Selecting among crystals of space group I-4m2 by formation energy

The aim is to find, among 9 crystals of space group I-4m2, a crystal whose formation energy comes to −0.234 eV/atom within 0.020 eV/atom. The formation energy of one candidate at a time is calculated with PBEsol in VASP. The following table lists the candidates together with their mean nearest-neighbour distance, which earlier calculations had already provided.

```
candidate,mean nearest-neighbour distance (Å)
AlIn4As5,2.587
Mn2HgTe3,2.713
LaTaCd2N4,2.207
HfPdRuSi2,2.454
Ga5AsP2N2,2.165
TiGe,2.537
HfTiO4,1.978
Hg5TeS4,2.585
CoNi2Si3Ge3,2.367
```

For crystals of space group I-4m2, earlier results show that the mean nearest-neighbour distance and the formation energy mostly rise together, with a larger mean nearest-neighbour distance usually meaning a higher formation energy. This pattern guided which candidates were tried.

A first calculation, for HfTiO4, returns −3.382 eV/atom.

To bring the value up, the search turns to AlIn4As5, which has a larger mean nearest-neighbour distance of 2.587 Å. Its result is −0.232 eV/atom.

This crystal is therefore the one the search was looking for, found after two runs.